# B6PN5 (P-6m2): pressure needed for a given lattice parameter c

For B6PN5 (P-6m2), the question is which pressure gives a lattice parameter c of 20.176 Å within 0.100 Å. Each run is an r2SCAN+D3(BJ) calculation in VASP 6.6.1. The answer is limited to the computed settings, which are 0, 2, 4 and 8 GPa.

The first run, at 2 GPa, gives 19.314 Å. So far the value is too low. It is known that pressure usually shortens the lattice parameters. Accordingly 0 GPa is tried next and yields 20.231 Å.

This satisfies the tolerance. No more settings are tried. Interpolating between runs gives about 0.12 GPa for exactly 20.176 Å.